### Zn3Cd3Te4Se2 (P3m1): finding the right strain along [1-100] under uniaxial stress for a target volume per atom

Take Zn3Cd3Te4Se2 (P3m1). Which strain along [1-100] under uniaxial stress gives it a volume per atom of 29.112 Å³, to within 0.020 Å³? We'll find out by running Stillinger-Weber in LAMMPS. We can't pick any setting we like. We can run at 0, +1, +2 and +3 %, and only there.

First run: 0 %. Result: 28.895 Å³. Right now we are too low. Here is the physics: stretching a crystal usually gives it more volume. That points to +1 %. The result is 29.005 Å³. Put a straight line through those two points. The target sits at roughly +2.0 %. We run +2 %, the nearest setting, and get 29.111 Å³. That is inside the tolerance. We end the search after three runs.